Goal: find one of 10 crystals of space group Pm with a maximum zone-centre phonon frequency without LO shift of 720.2 cm⁻¹, within 20.0 cm⁻¹. Candidates are calculated one by one with PBEsol in Quantum ESPRESSO 7.5. For each candidate, the mean nearest-neighbour distance is known from earlier calculations. The table shows these values.

| candidate | mean nearest-neighbour distance (Å) |
|---|---|
| ScAl2GaN4 | 1.9190 |
| Mg2ZnCdTe4 | 2.7119 |
| Al4PN3 | 1.9483 |
| Al2Ga2AsP3 | 2.3705 |
| YAlIn2N4 | 2.0380 |
| B4PN3 | 1.6233 |
| Al4SbAs2P | 2.4404 |
| MgZn3O4 | 1.9681 |
| Zn3CdSeS3 | 2.3534 |
| TaSbO5 | 1.9180 |

The search relies on a rule for crystals of space group Pm. From earlier results, those with a larger mean nearest-neighbour distance mostly show a lower maximum zone-centre phonon frequency without LO shift.

1. The first candidate is TaSbO5. Its maximum zone-centre phonon frequency without LO shift comes out as 879.4 cm⁻¹.
2. The result is above the target. Next is YAlIn2N4, whose mean nearest-neighbour distance is larger, at 2.0380 Å. It gives 657.4 cm⁻¹.
3. By a straight line through the last two points, the target lies at a mean nearest-neighbour distance near 2.0041 Å. We pick MgZn3O4, with 1.9681 Å. It gives 544.8 cm⁻¹.
4. MgZn3O4 goes the wrong way. The mean nearest-neighbour distance alone does not decide the result. We continue. As the result is below the target, ScAl2GaN4 was chosen next for its smaller mean nearest-neighbour distance (1.9190 Å). This gives 738.2 cm⁻¹.

This is the crystal the search looked for.